## Searching crystals that contain aluminium for a chosen band gap

Which of 13 crystals that contain aluminium has a band gap of 2.60 eV, within 0.10 eV? The band gap is calculated with PBEsol in CP2K, one candidate at a time. The atomic positions and cells come from an earlier relaxation with r2SCAN.

We already know the mean atomic mass of all candidates. Here it is:

```
candidate    structure  mean atomic mass (u)
AlAgSeS     I2_12_12_1                    61
Sc3AlCd2O8        R-3m                    37
LaSc2AlO6           R3                    35
Al4In3As6N         R3m                    65
SrHfAl2O6       P4/mmm                    42
Al5B2As7           R3m                    49
Al2In3As5          R3m                    77
ScAlN2           I-42d                    25
TaAl3Cu2          P4mm                    65
Ta2Al3Pt          R-3m                   106
AlIn3B2N6           Cm                    40
LiHf2AlO6         Pmm2                    49
LiZr2AlO6         Pmm2                    31
```

In earlier results for crystals that contain aluminium, those with a higher mean atomic mass mostly had a smaller band gap. This rule shapes which candidate comes next.

The search opens with AlIn3B2N6. Its band gap is 0.73 eV.

The result is too low. The next pick is ScAlN2, with a lower mean atomic mass of 25 u. It returns 2.59 eV.

That makes this crystal the answer. It took two runs to find it.